**Tuning the band gap of AlGaO3 (R-3) through the thickness of a film with (0001) faces**

At what thickness of a film with (0001) faces does the band gap of AlGaO3 (R-3) come to 3.53 eV, within a tolerance of 0.01 eV? This is settled by calculations at the PBE level in VASP 6.6.1. Calculations are, however, available only at 4.5, 8.9, 13.4 and 17.9 Å, so the answer must be drawn from these settings alone.

A first calculation at 4.5 Å produces 2.66 eV. 8.9 Å is taken next, because the first run, made at the outermost setting, returned a value that was too low and so left only one direction open. The value at 8.9 Å is 3.45 eV. Since the previous step fell short, the setting is advanced to 13.4 Å, where the result is 3.50 eV. Continuing in the same direction to 17.9 Å, one obtains 3.53 eV. This falls within the tolerance, and the search concludes after four runs.